A crystal with a density of 6.300 g/cm³, within 0.100 g/cm³, was sought among 14 crystals of space group R3m. The density was calculated for one candidate after another with PBEsol in VASP.

The following table lists the mean atomic mass of each candidate, as already known:

```
candidate	mean atomic mass (u)
AuSbSeS	107.4
TlCdSbS	117.7
GaAlSb2	85.1
Ga5In2P7	56.8
Si6PbC7	32.8
Ca2ZrSnO6	38.6
Si2GeSn2	73.2
GaB3SbAs3	56.1
HfSi3O8	32.6
Ga2SbAs	84.0
Al4InSb4N	72.4
MnHgS2	79.9
Al7SbAs5P	51.2
BiS3	76.3
```

Earlier results for crystals of space group R3m show that those with a higher mean atomic mass mostly have a higher density, and this was used to guide the choice of candidates.

For MnHgS2, the first candidate, the density came out as 5.736 g/cm³.

Too low, so the search moved to a higher mean atomic mass, choosing GaAlSb2 at 85.1 u. It gave 4.877 g/cm³.

For GaAlSb2, the result went the wrong way, which shows that the mean atomic mass does not decide everything. The search was continued from there. To bring the result up, TlCdSbS was taken next, as its mean atomic mass of 117.7 u is higher. It gave 6.345 g/cm³.

The target of 6.300 g/cm³ is met within the tolerance, so this crystal is the one that was sought.